## Finding the biaxial strain in the (001) plane that gives YHg (CsCl type) a chosen mean nearest-neighbour distance

Which biaxial strain in the (001) plane gives YHg (CsCl type) a mean nearest-neighbour distance of 3.1914 Å, within 0.0010 Å? To find out, we calculate the mean nearest-neighbour distance with PBEsol in VASP 6.6.1 at several settings. Only the settings -2, -1, 0, +1 and +2 % are open to calculation, and no values in between can be tried.

The first run, at -1 %, gives 3.1681 Å. So far the value is too low. Physics gives a clear hint here: stretching a crystal usually moves its atoms apart. Following that hint, we move to +1 % and obtain 3.1836 Å. By a straight-line estimate from the two latest runs, we need about +2.0 %. The closest setting is +2 %, which gives 3.1919 Å. That is close enough to the target of 3.1914 Å, so we stop.

To keep track of the procedure, the table below shows every run in turn, from the first to the last.

| strain (%) | mean nearest-neighbour distance (Å) |
|---|---|
| -1 | 3.1681 |
| 1 | 3.1836 |
| 2 | 3.1919 |